In this section, 9 crystals of space group P3m1 were searched for one with an effective electron mass of 0.4 mₑ to within 0.1 mₑ. The runs were made one after another with LDA in VASP 6.6.1. Relaxation of the crystal structures had been carried out earlier, with r2SCAN.

Values of the band gap, known for each candidate from earlier work, are given in the table below.

```
candidate	band gap (eV)
La2Y2Al2O9	1.9
ZnCd7Se8	0.4
Zn3HgS4	0.7
Mg4SiGeO8	4.0
La2Y2Sc2O9	2.7
ScAl5N6	2.9
ScIn5N6	0.3
ScGa5N6	2.1
Sc3Ga2InN6	1.0
```

The selection was guided by earlier results for crystals of space group P3m1, in which the effective electron mass was mostly larger where the band gap was larger.

1. For La2Y2Sc2O9, the first candidate, the effective electron mass was 1.6 mₑ.
2. This was too high, so a crystal with a smaller band gap was taken next: ScIn5N6, whose band gap was 0.3 eV. It gave 0.1 mₑ.
3. By a linear estimate through the last two results, the target lay at a band gap of about 0.8 eV. Of those not yet calculated, Zn3HgS4, at 0.7 eV, came closest. It gave 0.1 mₑ.
4. As the value was below the target, Sc3Ga2InN6 was calculated next, having a larger band gap, 1.0 eV. It gave 0.4 mₑ.

This crystal was therefore the one sought, and the search ended after four runs.